Finding the biaxial strain in the (0001) plane that gives BN (P6_3/mmc) a target minimum direct gap

For BN (P6_3/mmc), find the biaxial strain in the (0001) plane that gives a minimum direct gap of 3.56 eV, to within 0.01 eV. You compute each setting with LDA in Elk 10.4.9. All calculations use geometries relaxed beforehand with rev-vdW-DF2. For this task, you pick your runs from -2.25, -1.5, -0.75 and 0 % and from nothing else.

Run one uses 0 % and returns 3.39 eV. Since the first run sits at an end of the available range and falls short of the target, the search continues on the one side that is left. The next run uses -1.5 % and gives 3.50 eV. From a linear estimate, the target lies at about -2.32 %. You run the nearest setting, -2.25 %, which gives 3.56 eV. The value is within the tolerance, and the search ends after three runs.